Using PBEsol in Quantum ESPRESSO 7.5, we search for the biaxial strain in the (001) plane that gives SiO2 (rutile) a maximum zone-centre phonon frequency without LO shift of 896.5 cm⁻¹, within 4.0 cm⁻¹. Calculations were possible only at -1.5, 0, +1.5 and +3 %.

The first run, at 0 %, gives 926.4 cm⁻¹. That is too high, and one run does not tell us which way to go, so a second run follows at -1.5 %. It gives 959.1 cm⁻¹. A linear estimate from the last two runs puts the target near +1.4 %, so we run at +1.5 %, the closest setting available, and get 897.1 cm⁻¹. Since the result now agrees with the target within the tolerance, no further runs are needed.

For reference, every run from this section is collected in the following table, in the order it was carried out.

```
strain (%)  max. phonon at Γ, no LO shift (cm⁻¹)
0                                          926.4
-1.5                                       959.1
1.5                                        897.1
```